The task is to find the biaxial strain in the (0001) plane at which WGe3Pb3O12 (R3) has a density of 6.29 g/cm³, to within 0.02 g/cm³. Calculations with PBEsol, run in Quantum ESPRESSO, are used for this. Runs can be carried out at -2, -1, 0, +1 and +2 %, and at no other setting.

A first calculation at 0 % gives 6.21 g/cm³.

The value so far is too low. Since stretching a crystal usually lowers its density, the next setting is -2 %, which gives 6.37 g/cm³.

From a linear estimate based on the last two runs, the target should be reached at roughly -1.0 %. The nearest available setting is -1 %, so the next run is made there. It gives 6.29 g/cm³.

This is within the tolerance, so the search ends.